The question is which of 8 crystals that contain cadmium has a mean nearest-neighbour distance of 2.2764 Å, within 0.0300 Å. It is answered by calculating the mean nearest-neighbour distance of the candidates one by one, with PBEsol in VASP. Each candidate has a known mean atomic mass, and these values are listed in the following table.

| candidate | mean atomic mass (u) |
|---|---|
| ZnCd2CuGe2O8 (Pm) | 44.8 |
| Ba3CdSn4O12 (Pmm2) | 59.6 |
| ScInCd2O5 (P6_3/mmc) | 51.6 |
| CdSiBi2 (P-4m2) | 139.6 |
| Rb2CdCl4 (I4/mmm) | 60.7 |
| CsKCd2Cl6 (Fm-3m) | 61.0 |
| Zn8Cd2TeSeS8 (Pm) | 60.5 |
| Mg3Zn2CdO6 (Pm) | 34.3 |

From earlier results it is known that, for crystals that contain cadmium, the mean nearest-neighbour distance is mostly larger when the mean atomic mass is higher. This rule, which is limited to crystals that contain cadmium, is followed here.

The calculation is first made for Ba3CdSn4O12, giving 2.1647 Å.

The result lies below the target. For this reason Rb2CdCl4 is taken next, as its mean atomic mass is higher (60.7 u). A value of 2.7618 Å is obtained.

This result is too high, so a crystal with a lower mean atomic mass is chosen next: Zn8Cd2TeSeS8, whose mean atomic mass is 60.5 u. It gives 2.3575 Å.

Here a search is seen to end without a result. The guiding rule and the values obtained so far suggest that the wanted mean atomic mass lies between 59.6 u and 60.5 u. However, no remaining candidate has a mean atomic mass in this window, so no further run is made. The closest value, 2.3575 Å, belongs to Zn8Cd2TeSeS8.